The goal is a maximum zone-centre phonon frequency without LO shift of 590 cm⁻¹ for Cu2O (Pn-3m), with a tolerance of 1 cm⁻¹, and the setting we vary is the biaxial strain in the (001) plane. Each run is a MACE-MPA-0 calculation in MACE 0.3.16. We can only run the calculation at a fixed set of settings, namely -1.2, 0, +1.2 and +2.4 %.

Starting at 0 %, the result is 596 cm⁻¹.

The result is too high. To find out which direction helps, we make a second run at +2.4 %, which comes out at 590 cm⁻¹.

That is within the tolerance, so the search ends here, after two runs.